### Searching crystals of space group R3m for a crystal with the elastic constant C12 I need

The aim is to find, among 11 crystals of space group R3m, a crystal whose elastic constant C12 is 48.0 GPa to within 1.0 GPa. Each candidate is calculated in turn with SevenNet-l3i5+D3(BJ) using SevenNet. Earlier calculations already give the mean nearest-neighbour distance for every candidate, as listed here:

```
candidate	mean nearest-neighbour distance (Å)
MgScGaO4	1.976
Cs2GeI3Cl3	2.800
KNbS3	2.519
Al2SeS	2.386
Cs2PbI3Cl3	2.999
Cs2SnI3Cl3	2.917
In5AsP4	2.558
AlGaSbAs	2.498
RbLiBrCl	2.853
Mg2SbI	2.720
Al2In3As3P2	2.469
```

Among crystals of space group R3m, earlier results indicate that a larger mean nearest-neighbour distance usually goes with a lower elastic constant C12. That trend is used to guide the search.

Starting with In5AsP4, the calculation gives 45.0 GPa. As the result lies below the target, the search continues with KNbS3, where the mean nearest-neighbour distance is smaller at 2.519 Å, and obtains 48.1 GPa. This crystal fits the requirement, so no further candidates need to be checked.